# CsRbPtCl6 (F-43m): adjusting pressure to reach a chosen density

Goal: find the pressure at which the density of CsRbPtCl6 (F-43m) reaches 4.43 g/cm³, within 0.06 g/cm³. We run PBE calculations in Quantum ESPRESSO 7.5. The setup allows runs at 0, 1.5, 3, 4.5 and 6 GPa and at no other settings.

At 0 GPa the calculation returns 3.70 g/cm³.

The value so far is too low. Since pressure raises the density, the next run moves to 3 GPa, which gives 4.42 g/cm³.

That is within the tolerance. The search takes two runs in total.